# Screening films that contain titanium for a target work function

I want to find which of the 10 films that contain titanium reaches a work function of 4.13 eV, within 0.05 eV. To answer this I calculate one candidate at a time with PBEsol in Quantum ESPRESSO 7.5. Earlier calculations give the mean nearest-neighbour distance for each candidate, as follows.

| candidate | crystal structure | film | mean nearest-neighbour distance (Å) |
|---|---|---|---|
| HfTiN2(010) | Pmmn | 6.6 Å | 2.109 |
| ZrTiC2(010) | Pmmn | 6.8 Å | 2.180 |
| Hf2Ti2C3N(11-20) | R-3m | 6.3 Å | 2.050 |
| HfTiCuRu(110) | P4mm | 4.4 Å | 2.490 |
| TiPtSi2(010) | P2_1/m | 7.4 Å | 2.455 |
| TiAlRu2(110) | P4/mmm | 6.4 Å | 2.549 |
| TiNiSi(001) | Pnma | 10.4 Å | 2.373 |
| TiPdSi2(010) | Pmc2_1 | 9.5 Å | 2.414 |
| TiCoSi(010) | Pnma | 5.5 Å | 2.342 |
| TiAlNiRu(110) | P4mm | 6.4 Å | 2.491 |

I picked the candidate using earlier results for films that contain titanium, where the work function is mostly larger when the mean nearest-neighbour distance is larger.

I began with HfTiN2(010). Its work function comes out as 2.48 eV.

Since the result is below the target, I picked a crystal with a larger mean nearest-neighbour distance: TiAlNiRu(110), at 2.491 Å. It gives 4.66 eV.

The straight line through the last two results meets the target near a mean nearest-neighbour distance of 2.398 Å, so I ran TiPdSi2(010), whose mean nearest-neighbour distance of 2.414 Å is the closest left. It gives 4.71 eV.

The result for TiPdSi2(010) moved away from the target, against the rule of thumb, so mean nearest-neighbour distance is not the only factor. I continue the search. Since the result is above the target, I picked a crystal with a smaller mean nearest-neighbour distance: TiCoSi(010), at 2.342 Å. It gives 4.56 eV.

Linear estimate from the last two results: a mean nearest-neighbour distance of about 2.136 Å. Nearest remaining candidate: ZrTiC2(010), with 2.180 Å. Result: 4.17 eV.

That is within tolerance of the target, so this is the crystal the search was for.